Which pressure gives FePt (P4/mmm) a density of 14.711 g/cm³, within 0.050 g/cm³? Calculations with PET-OMat-S in UPET settle this. The workflow accepts only 0, 1.5, 3 and 6 GPa as settings, so the answer has to come from this list.

We start at 0 GPa and get 14.575 g/cm³.

With the value too low, we turn to 1.5 GPa, because pressure raises the density. This run gives 14.693 g/cm³. With this result inside the tolerance, the search is complete.